The task is to find the biaxial strain in the (0001) plane at which CaAl2Si2 (P-3m1) has a volume per atom of 21.1 Å³, within 0.1 Å³. The calculations use r2SCAN in VASP 6.6.1. Runs are possible only at 0, +1, +2 and +3 %.

At +3 %, the first calculation gives 22.0 Å³. So far the value is too high. It is known that stretching a crystal usually gives it more volume. This points to +1 % as the next setting. The result is 21.4 Å³. Joined by a straight line, the last two runs reach the target at about 0.0 %. So the next run is at 0 %, the nearest setting available. It gives 21.1 Å³. This is within the tolerance of the target. The search ends with three runs in total.